Using PBEsol in VASP, we look for the pressure at which the density of CeO2 (fluorite) equals 7.34 g/cm³ to within 0.01 g/cm³. Keep in mind that calculations are available only at 0, 2, 4 and 6 GPa, so the answer has to be one of these settings.

We start at 0 GPa and obtain 7.27 g/cm³. So far the result is too low. Recall that pressure raises the density. Following that, we try 4 GPa next and obtain 7.41 g/cm³. Fitting a straight line to the last two results suggests 2.0 GPa. Rounding to the nearest available setting, we run 2 GPa and get 7.34 g/cm³. With 7.34 g/cm³ at 2 GPa, we are within the tolerance, so the search ends here.